The aim is to find which of 11 crystals of space group Cm has a density of 7.236 g/cm³, to within 0.100 g/cm³. The density is calculated for one candidate at a time with SevenNet-0 in SevenNet 0.13.0.

Each candidate's mean atomic mass is available beforehand and is given in the table.

```
candidate    mean atomic mass (u)
WMoPb4O10                      79
SiSnPbC                        92
Ba3Al2SnO8                     51
Hg2TeS                        140
ZrSnPb2O6                      72
ScAlGaInS6                     45
ScAlGaInSe6                    73
Al4As3P                        45
ScAlGaInO6                     35
AlGaIn2As4                     78
ZnCd2Se2S                      80
```

Among crystals of space group Cm, a higher mean atomic mass has mostly gone with a higher density in earlier results. The search uses this to pick the next candidate.

1. First, Ba3Al2SnO8 is calculated: 5.853 g/cm³.
2. The result falls short of the target, so a crystal with a higher mean atomic mass is needed. AlGaIn2As4, with 78 u, gives 4.875 g/cm³.
3. AlGaIn2As4 goes against the expected trend, moving the result away from the target. Other factors besides the mean atomic mass must matter. As the result is too low, the search moves to a higher mean atomic mass, choosing Hg2TeS (140 u). This gives 7.299 g/cm³.

This crystal is therefore the one that was looked for, and no further candidates need checking.